Among 9 crystals that contain platinum, we look for a product of resistivity and mean free path of 5.4 ×10⁻¹⁶ Ω m². A deviation of up to 0.2 ×10⁻¹⁶ Ω m² is accepted. Candidates are calculated one by one with PBEsol, using GPAW.

Each candidate's Fermi velocity has been calculated before. The values are listed below.

```
candidate              mean Fermi velocity (×10⁵ m/s)
PtWMo2 (P4/mmm)                                 6.011
Cu2AgPt (P4mm)                                  8.032
PtIrGe (half-Heusler)                           9.702
Li2Pt (P6/mmm)                                  8.076
Ga2PtRh (P4/mmm)                                5.505
Pt3Ru (P4/mmm)                                  3.610
Au3Pt (Cu3Au type)                              6.707
AuPt3 (Cu3Au type)                              4.025
TaPt (P4/mmm)                                   6.247
```

Earlier results for crystals that contain platinum give a useful rule. A higher Fermi velocity mostly comes with a larger product of resistivity and mean free path. So the Fermi velocity guides the choice. We calculate PtWMo2 first. It gives 5.7 ×10⁻¹⁶ Ω m². Too high. We move to a lower Fermi velocity and pick Ga2PtRh, whose Fermi velocity is 5.505 ×10⁵ m/s. This gives 9.9 ×10⁻¹⁶ Ω m². Ga2PtRh breaks the rule of thumb. Its result moved away from the target. Clearly Fermi velocity is not the only factor. We go on. Since the result is too high, we choose a crystal with a lower Fermi velocity. This is Pt3Ru, at 3.610 ×10⁵ m/s. Its result is 5.3 ×10⁻¹⁶ Ω m². The result is within the tolerance of the target. We have found the crystal.